At which biaxial strain in the (001) plane does the mean nearest-neighbour distance of In5Sb2As2P (Imm2) attain 2.7147 Å, within a tolerance of 0.0020 Å? This question is addressed by PBE calculations in CP2K. In the present work, only the settings -1.5, 0, +1.5 and +3 % were accessible to calculation.

The search starts at 0 % and returns 2.6888 Å. The current value is too low. As stretching a crystal usually moves its atoms apart, the appropriate next setting is +3 %, for which the calculation returned 2.7135 Å. The result agrees with the target of 2.7147 Å within the tolerance, which concludes the search.